From a set of 11 crystals that contain nitrogen, a crystal with a minimum direct gap of 4.05 eV is sought, with a tolerance of 0.10 eV. The minimum direct gap is computed for one candidate at a time using revPBE+D3(BJ) in Quantum ESPRESSO. The atomic positions and cell parameters were fixed at the result of a preceding relaxation with PBE. The mean atomic mass is already known for each candidate and is listed in the following table.

```
candidate            mean atomic mass (u)
Si3N4 (P6_3/m)                      20.04
MgSiN2 (Pna2_1)                     20.10
Si3N4 (Fd-3m)                       20.04
GaAlN2 (P-4m2)                      31.18
Si5GeN8 (R-3m)                      23.22
Si3N4 (P31c)                        20.04
Si3N4 (I-43d)                       20.04
AlGa2In2N5 (C222_1)                 46.61
AlGa5N6 (Cm)                        38.30
Si2N2O (Cmc2_1)                     20.04
AlN (wurtzite)                      20.49
```

Earlier results for crystals that contain nitrogen show that those with a higher mean atomic mass mostly have a smaller minimum direct gap. This relation is used to guide the choice of candidates.

The first calculation is carried out for Si3N4 (I-43d) and yields a minimum direct gap of 4.25 eV.

This is too high, so a crystal with a higher mean atomic mass is chosen next: MgSiN2, with a mean atomic mass of 20.10 u. It gives 4.50 eV.

Against the expected trend, MgSiN2 lies further from the target than before. The mean atomic mass evidently does not determine the result alone, and the search proceeds. As the result is too high, a candidate with a higher mean atomic mass is taken next. For Si5GeN8 (23.22 u), the calculation gives 2.47 eV.

A straight line through the last two results places the target at a mean atomic mass of about 20.79 u. Of the remaining candidates, AlN comes closest, at 20.49 u, and gives 4.12 eV.

This crystal meets the criterion, and no further candidates need to be examined.